Dependence of the transverse strain of Sr3LaTaAl3O12 (Amm2) on the strain along [100] under uniaxial stress

Which strain along [100] under uniaxial stress brings the transverse strain of Sr3LaTaAl3O12 (Amm2) to -0.204 %, within 0.050 %, was established by successive MACE-MPA-0 calculations with MACE 0.3.16. Only the settings -1.6, -0.8, +0.8 and +1.6 % can be examined, as the runs are restricted to these values.

The search begins at +1.6 %, where the value is -0.440 %. Because a crystal that is stretched in one direction usually shrinks across it, a result that is too low points to the side of the range where -0.8 % lies, and the run at that setting gave 0.235 %. A linear estimate based on the two most recent runs places the target near +0.76 %, so the next calculation is made at +0.8 %, the closest available setting. It yields -0.224 %. This is close enough to the target of -0.204 %, and the search ended after three runs.